At which biaxial strain in the (001) plane does the volume per atom of ScNbPb2O6 (Amm2) come to 13.371 Å³, within 0.030 Å³? Runs with PBEsol in GPAW were made to find out. Only the settings -2, -1, 0, +1 and +2 % were available for the runs.

The run at 0 % came first and gave 13.689 Å³. So far the value had been too high. It is known that stretching a crystal usually gives it more volume. On that basis −2 % was chosen next, and it gave 13.369 Å³. This was within the tolerance, and the search ended after two runs. By interpolation, 13.371 Å³ itself corresponded to about −1.99 %.